The question now is at which biaxial strain in the (010) plane the volume per atom of HfTiO4 (Cm) reaches 13.54 Å³, to within 0.02 Å³. I answer it with r2SCAN calculations in VASP. I can only run the calculation at 0, +1, +2 and +3 %, so I will restrict the search to these settings.

To start, I take 0 % and get 13.22 Å³.

The value so far is too low. Since stretching a crystal usually gives it more volume, I move to +1 %, which gives 13.38 Å³.

Drawing a straight line through the last two results, I expect the target near +2.0 %. I take the closest available setting, +2 %, and get 13.54 Å³.

That is within the tolerance, so I stop here.